Here the search runs over crystals, not settings: 12 crystals that contain antimony, each calculated in turn with SevenNet-l3i5 in SevenNet 0.13.0, until one has a formation energy of -0.397 eV/atom within 0.040 eV/atom. Each candidate's mean nearest-neighbour distance is known from earlier calculations and is shown below.

| candidate | mean nearest-neighbour distance (Å) |
|---|---|
| Li2Au2Sn2Sb3As (Fmm2) | 2.69 |
| Zn3AgSbO6 (R-3c) | 1.98 |
| Al5Sb3As2 (I-4m2) | 2.60 |
| Li2NbSbO6 (R3) | 2.01 |
| AuSn2Sb2 (C222) | 2.90 |
| AlGa4SbP4 (Cm) | 2.41 |
| Al3GaSb2P2 (P-4m2) | 2.49 |
| Ga5SbAsPN2 (Cm) | 2.15 |
| Ga5Sb4As (R3m) | 2.61 |
| In4SbP3 (Amm2) | 2.62 |
| CdNiSb4 (P2_1/c) | 2.63 |
| Cd3Sb2 (Pn-3m) | 2.99 |

For crystals that contain antimony, earlier results suggest that the formation energy is mostly higher when the mean nearest-neighbour distance is larger. We let this guide the search.

First comes Al3GaSb2P2: -0.347 eV/atom. Too high. We pick a crystal with a smaller mean nearest-neighbour distance, AlGa4SbP4 (2.41 Å), and get -0.372 eV/atom. This crystal meets the target within the tolerance, and the search ends after two runs.